## Adjusting strain along [0001] under uniaxial stress to obtain a given mean nearest-neighbour distance for ZnHg6Te6Se (R3m)

Using VASP 6.6.1 with PBEsol, I determine at which strain along [0001] under uniaxial stress the mean nearest-neighbour distance of ZnHg6Te6Se (R3m) is 2.751 Å, to within 0.001 Å. The set of settings I can compute is fixed to -1, 0, +1 and +2 %, and no other setting can be checked.

I begin with a run at 0 % and obtain 2.758 Å.

The last run left the value too high. Given that stretching a crystal usually moves its atoms apart, the next setting should be -1 %. With it I get 2.752 Å. With 2.752 Å at -1 %, the target of 2.751 Å is met. I needed two runs.